At what pressure does the density of CdS (zinc blende) come to 4.94 g/cm³, within 0.03 g/cm³? Calculations with PET-MAD-S 1.6+D3(BJ) in UPET answer this. Values exist only at 0, 2, 4 and 8 GPa, with no intermediate settings.

The search starts at 0 GPa, with 4.80 g/cm³. With the current value too low, the search moves to 2 GPa, because pressure raises the density. This setting gives 4.95 g/cm³. This is within the tolerance of the target, and the search ends. Interpolation between the runs places the exact value of 4.94 g/cm³ at about 1.87 GPa.